The aim is to find, among 8 crystals of space group P-4m2, a crystal whose degree of spin polarisation near the Fermi level comes to 92.2 % within 3.0 %. The degree of spin polarisation near the Fermi level of one candidate at a time is calculated with r2SCAN in the unnamed plane-wave code.

Before any calculation of the target property, the mean atomic mass of every candidate was already available, as listed below.

```
candidate    mean atomic mass (u)
TiTaO4                         49
TiNbO4                         34
Fe3Cu3Sb2                      75
V2AgSb3                        96
Co3Cu3Sb2                      76
V2Zn5Fe                        61
Sc2Fe3Ru3C2                    58
MnTlCuN2                       70
```

In earlier results for crystals of space group P-4m2, a lower degree of spin polarisation near the Fermi level mostly appears together with a higher mean atomic mass, and the search used this relation to decide which candidates to calculate.

Calculating MnTlCuN2 first yields a degree of spin polarisation near the Fermi level of 46.6 %. To bring the value up, the search turns to TiNbO4, which has a lower mean atomic mass of 34 u. Its result is 97.1 %. Being above the target, this calls for a higher mean atomic mass. The next candidate is therefore TiTaO4, whose mean atomic mass of 49 u leads to 77.5 %. The search therefore closed without finding a suitable crystal. Both the rule that guided it and the values obtained so far suggest a mean atomic mass between 34 u and 49 u, yet none of the candidates still untried lies within those bounds. The value for TiNbO4, 97.1 %, was the closest one reached.